Finding a target volume per atom among crystals of two elements

Which of these 12 crystals of two elements has a volume per atom of 23.11 Å³, within 0.80 Å³? Each candidate is calculated in turn, with PBEsol in the unnamed code.

The mean atomic mass of each candidate is already known:

| candidate | structure | mean atomic mass (u) |
|---|---|---|
| Fe3B | Pnma | 44.59 |
| MgO2 | I4/mmm | 18.77 |
| YSb | rock salt | 105.33 |
| ScAs | zinc blende | 59.94 |
| WC | Pm-3m | 97.93 |
| As2Se3 | C2/m | 77.35 |
| CaSe | I4/mmm | 59.52 |
| CrO2 | CdI2 type | 28.00 |
| LaSi2 | I4_1/amd | 65.03 |
| TlBr | rock salt | 142.14 |
| BiS | P4mm | 120.52 |
| ZrO2 | P4_2/nmc | 41.07 |

Among crystals of two elements, earlier results link the two properties. When the mean atomic mass is higher, the volume per atom is mostly larger. The choice follows this. For MgO2, the first candidate, the calculation gives 9.37 Å³. The value falls short. The choice moves to a higher mean atomic mass: As2Se3, at 77.35 u. It gives 22.97 Å³. That is close enough to 23.11 Å³. This crystal is the answer.